Sought among 14 crystals that contain niobium: a bulk modulus of 176 GPa, within 5 GPa. Candidates are calculated one at a time with PET-MAD-S 1.6 in UPET.

The mean nearest-neighbour distance of the candidates, from earlier calculations:

| candidate | structure | mean nearest-neighbour distance (Å) |
|---|---|---|
| TiTaNbC3 | I4mm | 2.1832 |
| NbV8MoSi6 | I-42m | 2.4523 |
| Ti2Nb2C3N | I4/mmm | 2.1837 |
| Ca4NbPS8 | C2/m | 2.5108 |
| NbW3Si6Ge2 | Cm | 2.6117 |
| NbMo3N4 | P-6m2 | 2.1755 |
| Nb2Mo3 | I4/mmm | 2.7583 |
| TaNbW2 | Pmmm | 2.7912 |
| NbWSi4 | P2_1/m | 2.6199 |
| SrTaNb2C6 | Cm | 1.7171 |
| NbMoO4 | Pmn2_1 | 1.9749 |
| Zr4HfTaNbN7 | Cm | 2.2384 |
| TaNb2W3C5 | Cm | 2.1664 |
| TiNbRu2 | Heusler | 2.7121 |

For crystals that contain niobium, earlier results link a larger mean nearest-neighbour distance mostly to a lower bulk modulus. The choice of candidates follows this.

First candidate: TaNb2W3C5, 273 GPa. Above the target, so a larger mean nearest-neighbour distance is tried next. TiNbRu2, at 2.7121 Å, gives 169 GPa. A straight line through the last two results puts the target at a mean nearest-neighbour distance of about 2.6754 Å. Nearest among those left is NbWSi4 (2.6199 Å), giving 176 GPa. Close enough to 176 GPa, so this is the crystal sought.